**Tuning the mean nearest-neighbour distance of AlInSbP (R3m) through the thickness of a film with (11-20) faces**

Here is our question. At which thickness of a film with (11-20) faces does the mean nearest-neighbour distance of AlInSbP (R3m) reach 2.490 Å, within 0.001 Å? We answer it with PBE calculations in GPAW. Only the following settings can be chosen for a run: 4.3, 6.5, 8.6 and 10.8 Å.

First we try 6.5 Å. We obtain 2.487 Å. This value is too low. One run does not tell us which way to go. So we make a second run at 4.3 Å, which gives 2.457 Å.

The last step went the wrong way. So we move to the other side, to 10.8 Å. It gives 2.490 Å. The result is close enough to the target of 2.490 Å. We can stop the search now.